## SiC (zinc blende): setting the band gap with the thickness of a hydrogen-capped film with (110) faces

Using revPBE in SIESTA, we look for the thickness of a hydrogen-capped film with (110) faces that brings the band gap of SiC (zinc blende) to 2.80 eV, with a tolerance of 0.06 eV. The atomic positions and cell shapes were relaxed in advance, using PBE. The available settings are limited to 4.6, 7.7, 10.8 and 13.9 Å.

At 13.9 Å, the first calculation yields 1.73 eV. The value from the first run, made at one end of the range of settings, is too low. The remaining candidates all lie on one side of it. Taking 7.7 Å next, we get 2.15 eV.

We are heading in the right direction, just not far enough yet. At 4.6 Å the result is 2.84 eV. The result is close enough to the target, so we are done after three runs.